For ZnHgSeS (P3m1), we searched for the thickness of a film with (11-20) faces yielding a band gap of 1.29 eV within 0.04 eV, with each run calculated at the PBEsol level in Quantum ESPRESSO 7.5. Runs can be carried out only at 4, 6.1, 8.1 and 10.1 Å, with no intermediate settings.

A first calculation at 4 Å gives a value of 1.86 eV. With the first run placed at one end of the range of settings and its result too high, all remaining candidates lie on a single side. Among them, 8.1 Å comes next, and it gives 1.30 eV. The value is within the tolerance, which ends the search.